Which of these 12 crystals of space group R3m that contain phosphorus has a Debye temperature of 267 K, give or take 6 K? We work through them one by one with PET-OMat-S runs in UPET.

Earlier calculations give the mean nearest-neighbour distance for all candidates, collected in this table.

| candidate | mean nearest-neighbour distance (Å) |
|---|---|
| GaIn4As3P2 | 2.582 |
| Al4SbAs2P | 2.473 |
| AlIn6Sb4P3 | 2.665 |
| Ga5Sb2As2P | 2.503 |
| Al3Ga2As2P3 | 2.407 |
| Ga2In3As2P3 | 2.488 |
| B7Sb2As2P3 | 2.045 |
| Al2In3As3P2 | 2.518 |
| Al2In5Sb2P5 | 2.534 |
| CaHfPN | 2.450 |
| Al2Ga2InP5 | 2.395 |
| Al7As6P | 2.459 |

The choice is guided by earlier results for crystals of space group R3m that contain phosphorus, where a larger mean nearest-neighbour distance mostly came with a lower Debye temperature.

First candidate: Al7As6P, with a Debye temperature of 401 K. Since the value exceeds the target, the next candidate is AlIn6Sb4P3, whose mean nearest-neighbour distance is larger at 2.665 Å. Its result is 223 K. Linear estimate: a mean nearest-neighbour distance of about 2.614 Å. The nearest remaining candidate is GaIn4As3P2 at 2.582 Å, which gives 264 K. GaIn4As3P2 meets the target with 264 K, after three runs.